Finding the share of Si replaced by Ge that gives Si2N2O (Cmc2_1) a target volume per atom

Calculations with PBEsol in the unnamed code are used to find out at which share of Si replaced by Ge the volume per atom of Si2N2O (Cmc2_1) equals 13.83 Å³, to within 0.09 Å³. No run can be made at settings other than 0, 25, 50, 75 and 100 %.

The starting point is 25 %, and the result there is 12.40 Å³. The value is too low. Since one run alone does not tell which direction raises it, a second run follows at 0 %, giving 11.97 Å³. The change went the wrong way. Moving to the other side, to 75 %, gives 13.35 Å³. The change was in the right direction but too small. Moving further, to 100 %, gives 13.86 Å³. This value matches 13.83 Å³ within the tolerance, which ends the search.